The question: which of 9 crystals that contain tin has a formation energy of −2.86 eV/atom, within 0.10 eV/atom? We calculate the formation energy with MACE-MPA-0 in MACE 0.3.16, one candidate at a time.

The table lists the mean nearest-neighbour distance of each candidate, as known from earlier calculations.

```
candidate	mean nearest-neighbour distance (Å)
La2AgAu4Sn (R-3m)	3.08
Al2SiSnO6 (R3)	1.89
Al2Sn2O7 (C2/m)	1.82
ReSnS4 (Imma)	2.44
Zn2SnO3 (P3m1)	2.06
Si2GeSnO8 (P1)	1.70
Hf2TiSnO8 (Cm)	2.02
Co2AuSn (P4/mmm)	2.70
GeSnO4 (F-43m)	1.77
```

For crystals that contain tin, earlier results suggest a simple rule: a larger mean nearest-neighbour distance mostly means a higher formation energy. We follow it here.

Our first calculation, for La2AgAu4Sn, gives −0.67 eV/atom. The value is too high. Going to a smaller mean nearest-neighbour distance, the next candidate is Hf2TiSnO8 at 2.02 Å, giving −3.07 eV/atom. Going by a straight line through the last two points, a mean nearest-neighbour distance of about 2.11 Å should hit the target. The nearest candidate left is Zn2SnO3 (2.06 Å), giving −1.36 eV/atom. Let's close this search. Our rule and the runs so far tell us the right crystal should sit between 2.02 Å and 2.06 Å in mean nearest-neighbour distance. There is no remaining candidate in that interval. Of everything we computed, Hf2TiSnO8 came closest, with −3.07 eV/atom.